The task is to find, among 15 crystals of space group R-3m, one whose elastic constant C44 is 161.6 GPa to within 7.0 GPa. Each candidate is calculated separately with PET-OMAD-S in UPET. We begin from earlier calculations, which give the following volume per atom for the candidates.

```
candidate   volume per atom (Å³)
NaGaSe2                   21.427
Sr2InTlCd4                25.722
Ti4NbN5                    9.528
Sc4InN5                   11.427
Hf2Mo3N5                  10.450
AlB12C2                    7.672
Mg7Te6Se                  24.904
K3Cu3Sb2                  27.006
CdSnSe2                   24.317
ZrVN2                     10.074
ZnSnTe2                   26.389
GaInO2                    12.745
LiPt2S3                   18.410
RbLuTe2                   35.202
CoPdO2                    10.063
```

In crystals of space group R-3m, as earlier results show, the elastic constant C44 is mostly lower where the volume per atom is larger. This points to which candidate to take.

The search starts with ZrVN2, which gives 181.8 GPa.

This is too high, so the next candidate should have a larger volume per atom: Sc4InN5, with 11.427 Å³. It gives 110.1 GPa.

This is too low, so the next candidate should have a smaller volume per atom: Hf2Mo3N5, with 10.450 Å³. It gives 165.7 GPa.

So Hf2Mo3N5 is the crystal we were looking for. Its value of 165.7 GPa meets the target after three runs.